At which biaxial strain in the (100) plane does the in-plane stress of NbW3C4 (Imm2) reach 20.8 GPa, within 2.0 GPa? Answered by PBE calculations in VASP. Only -3, -1.5, +1.5 and +3 % are available as settings.

At -1.5 % the result is -11.9 GPa. More stretching needs more tensile stress. With the value too low, this points to +3 %, which gives 21.0 GPa. That meets the target of 20.8 GPa within tolerance after two runs. Search complete. An interpolation between runs puts exactly 20.8 GPa at about +2.97 %.